Here we look for a pressure that brings the volume per atom of PbTe (rock salt) to 32.81 Å³. The tolerance is 0.07 Å³. The runs use PBEsol in GPAW 26.7.0. Keep the available settings in mind. They are 0, 0.5, 1 and 2 GPa, and nothing in between.

First run: at 0 GPa, we get 33.23 Å³. The last value was too high. Since pressure lowers the volume per atom, the right move is toward 0.5 GPa. The result there is 32.86 Å³. This is close enough to the target of 32.81 Å³, and we stop after two runs.